The maximum zone-centre phonon frequency without LO shift of ZrTiS4 (P-3m1) should reach 383.23 cm⁻¹ within 0.40 cm⁻¹. The pressure is varied to find the point. Method: r2SCAN+D3(BJ), program: the unnamed code. The choice is limited to 0, 0.5, 1, 1.5 and 2 GPa. Runs at other settings are not possible.

At 0 GPa, the first calculation gives 374.12 cm⁻¹. An extreme setting was used for the first run. The value it gave was too low. The search can only move one way from there. 0.5 GPa came next. It gave 376.48 cm⁻¹.

The last two points on a straight line give about 1.93 GPa for the target. The run goes to 2 GPa, the nearest option, and gives 383.03 cm⁻¹. Done. 2 GPa, with 383.03 cm⁻¹. Total: three runs.

All runs are listed below in the order they were made.

```json
[
  {"pressure (GPa)": 0, "max. phonon at Γ, no LO shift (cm⁻¹)": 374.12},
  {"pressure (GPa)": 0.5, "max. phonon at Γ, no LO shift (cm⁻¹)": 376.48},
  {"pressure (GPa)": 2, "max. phonon at Γ, no LO shift (cm⁻¹)": 383.03}
]
```